Which of 8 crystals of space group P3m1 that contain rhodium has a net spin moment per atom of 0.401 μB, within 0.030 μB? We calculate the net spin moment per atom for one candidate at a time, with PBE in GPAW. Here is the density of states near the Fermi level of each candidate, as known from earlier calculations.

| candidate | DOS within 0.2 eV of the Fermi level (states/eV per atom) |
|---|---|
| Co3Rh2Ru | 1.095 |
| Co8RhRu | 1.016 |
| FeRhBiAs | 1.118 |
| Co2NiRh | 1.109 |
| MnRhBiAs | 0.596 |
| NiCuRh | 1.129 |
| Co8RhIr | 1.055 |
| CoRh | 1.370 |

We draw on earlier results for crystals of space group P3m1 that contain rhodium. In these, a higher density of states near the Fermi level mostly means a smaller net spin moment per atom. That steers the choice. We start with FeRhBiAs. The result is 0.497 μB. This is too high. So we pick a crystal with a higher density of states near the Fermi level: NiCuRh, with 1.129 states/eV per atom. It gives 0.384 μB. Target met: NiCuRh yields 0.384 μB. This takes two runs.